You want to know what thickness of a film with (110) faces brings the mean nearest-neighbour distance of BP (zinc blende) to 1.922 Å, give or take 0.002 Å. I find out with PET-OMAD-S in UPET. The available runs cover 4.8, 9.6, 14.4 and 19.2 Å, with nothing in between.

At 4.8 Å, the first run comes out at 1.908 Å.

A value below the target came from the very first run, which used an extreme setting. Only the settings on the opposite side are left, and 9.6 Å is tried next, giving 1.923 Å.

That is within the tolerance, and the search stops here.